## Finding the strain along [1-100] under uniaxial stress that gives Si (P6_3/mmc) a chosen maximum zone-centre phonon frequency without LO shift

For Si (P6_3/mmc), we look for the strain along [1-100] under uniaxial stress that gives a maximum zone-centre phonon frequency without LO shift of 501.6 cm⁻¹, to within 1.0 cm⁻¹. Each run is a PBE calculation in GPAW 26.7.0. The choice is restricted to -1.2, 0, +1.2 and +2.4 %, since these are the only settings at which a run can be made.

The search opens with a run at +2.4 %, which gives 494.2 cm⁻¹. Starting at an end of the range gave a value that was too low. That leaves a single direction to search in, and the next choice is +1.2 %. It yields 496.2 cm⁻¹.

A straight line through the last two runs reaches the target at about -2.0 %. The nearest setting available is -1.2 %, which gives 504.0 cm⁻¹. A linear estimate from the last two runs puts the target near -0.5 %. The nearest setting we can use is 0 %, and it gives 498.4 cm⁻¹. Linear interpolation between -1.2 % and 0 % suggests the target of 501.6 cm⁻¹ would be reached at about -0.7 %, but that is not one of the available settings. Neither -1.2 % nor 0 % lands within the tolerance. The closer one is -1.2 %, which gives 504.0 cm⁻¹.